**A survey of crystals that contain sulfur in search of a wanted effective electron mass**

We want to find, among 10 crystals that contain sulfur, one whose effective electron mass is 0.42 mₑ to within 0.04 mₑ. Each candidate is calculated in turn with LAK in VASP. These calculations start from structures previously relaxed with rev-vdW-DF2.

The table below lists the minimum direct gap of each candidate, taken from earlier calculations.

<table>
<tr><th>candidate</th><th>structure</th><th>minimum direct gap (eV)</th></tr>
<tr><td>Ge4TeSe2S</td><td>Pm</td><td>0.927</td></tr>
<tr><td>WMo3S8</td><td>P-6m2</td><td>1.648</td></tr>
<tr><td>Ge3SnS4</td><td>Pm</td><td>1.609</td></tr>
<tr><td>WS3</td><td>P-42_1m</td><td>1.458</td></tr>
<tr><td>Pb3SO6</td><td>Cmcm</td><td>2.990</td></tr>
<tr><td>Zr3Hf2Se3S7</td><td>P3m1</td><td>1.439</td></tr>
<tr><td>GeSb2S4</td><td>R3m</td><td>0.302</td></tr>
<tr><td>Ge2SeS</td><td>Pmn2_1</td><td>1.435</td></tr>
<tr><td>B2CS</td><td>P3m1</td><td>4.461</td></tr>
<tr><td>Ge8Se7S</td><td>Pm</td><td>1.088</td></tr>
</table>

For crystals that contain sulfur, a larger minimum direct gap mostly goes with a larger effective electron mass, as earlier results show. We use this to choose among the candidates. For Ge3SnS4, the first candidate, the result is 0.27 mₑ. The value lies below the target, so the next candidate should have a larger minimum direct gap. We choose Pb3SO6 (2.990 eV) and obtain 0.72 mₑ. Joining the two most recent results by a straight line, the target should lie at a minimum direct gap of roughly 2.069 eV. We therefore try WMo3S8 (1.648 eV) and obtain 0.65 mₑ. Here the search comes to an end without success. According to the guiding rule and the values computed so far, the wanted crystal should have a minimum direct gap from 1.609 eV to 1.648 eV, but no untried candidate lies in that range. The nearest result was that of Ge3SnS4, 0.27 mₑ.